For GaAlN2 (Pca2_1), which thickness of a film with (100) faces brings the mean nearest-neighbour distance to 1.855 Å, within 0.003 Å? We calculate it with PET-OMAD-S, using UPET 0.3.1. The available runs are at 5.5, 8.2, 11 and 13.7 Å only.

The first calculation is at 13.7 Å, and it gives 1.865 Å. The first run used an end of the available range and gave a value above the target. Only settings on one side remain, so 8.2 Å is run next. It gives 1.841 Å. The runs at 8.2 Å and 13.7 Å enclose the target. A run at 11 Å, between them, gives 1.856 Å. That is inside the tolerance. No further runs are needed.